## Tuning the ionisation energy of ZrHf2Se4S2 (single layer) by biaxial strain in its plane

For ZrHf2Se4S2 (single layer), the ionisation energy depends on the biaxial strain in its plane. Using PBE in VASP, we search for the biaxial strain in its plane that gives 5.64 eV, within 0.02 eV. Consider only -2, -1, 0, +1 and +2 %, since runs at any other setting are not possible here.

Start with 0 %. The result is 5.72 eV. The first value lies above the target. A second run at −2 % is needed to find the direction, and it yields 5.53 eV. A straight line through the last two runs reaches the target at about −0.8 %. The nearest available setting is −1 %, which gives 5.63 eV. This lies within the tolerance, and the search ends.